The aim is to find the biaxial strain in its plane at which the mean nearest-neighbour distance of WMoTe2S2 (single layer) reaches 2.5169 Å, within 0.0020 Å. Calculations with Stillinger-Weber in LAMMPS answer this. The set of possible settings was limited to 0, +1, +2 and +3 %.

At 0 %, the calculation yields 2.4924 Å. The value obtained so far is too low. Since stretching a crystal usually moves its atoms apart, the search moves to +1 %. This run gives 2.5040 Å.

A linear estimate from the last two points puts the target near +2.1 %. We run at +2 %, the closest setting available. The result is 2.5156 Å. The result falls within the tolerance. In total, the search took three runs.

The runs described above are summarised here in the order in which they were performed.

| strain (%) | mean nearest-neighbour distance (Å) |
|---|---|
| 0 | 2.4924 |
| 1 | 2.5040 |
| 2 | 2.5156 |